This search looks for the biaxial strain in its plane at which TaMoTe4 (single layer) has a mean nearest-neighbour distance of 2.765 Å, within 0.001 Å. Each run uses PBE in GPAW. Runs are available only at 0, +1, +2 and +3 %.

The first run, at 0 %, gives 2.754 Å. The last result was too low. The next setting was chosen on the side indicated by a known effect. That effect is that stretching a crystal usually moves its atoms apart. With +1 %, the value is 2.759 Å.

A linear estimate from the last two runs puts the target near +2.2 %. The closest setting is +2 %, which gives 2.765 Å. The target of 2.765 Å is reached within the tolerance. The search ends here after three runs.